We search 13 crystals of space group I4mm for a density of 7.57 g/cm³, allowing a deviation of 0.20 g/cm³. The calculations, one candidate at a time, use r2SCAN in VASP. To guide the choice, the table below lists the mean atomic mass of each candidate, which is already known.

| candidate | mean atomic mass (u) |
|---|---|
| KNaNiF4 | 28.1 |
| ScInBiN3 | 68.5 |
| BaCaTiO4 | 41.3 |
| NiCu3Ru | 70.1 |
| Na4Ag4Te2SeS | 74.1 |
| LaYMgO4 | 45.2 |
| K2WBrCl5 | 57.7 |
| BaCa3Nb2Al2O12 | 34.5 |
| NbWMoSi6 | 60.1 |
| Sr4Pd8BiSbAs4P2 | 94.7 |
| SrAuSi3 | 73.8 |
| In4BiSb3 | 129.2 |
| Zr4Ti4Ag3Hg | 90.0 |

For crystals of space group I4mm, earlier results suggest that a higher mean atomic mass mostly goes with a higher density. This trend helps us decide which candidate to try next. Our first choice is BaCaTiO4. Its density is 4.86 g/cm³. The result lies below the target. Following the rule of thumb, we pick a crystal whose mean atomic mass is higher, namely SrAuSi3 (73.8 u), and obtain 6.32 g/cm³. From the last two results, a linear estimate gives a mean atomic mass of roughly 101.6 u. Among the candidates left, Sr4Pd8BiSbAs4P2 is nearest with 94.7 u. The result is 7.64 g/cm³. This matches the target of 7.57 g/cm³, so the search stops after three runs.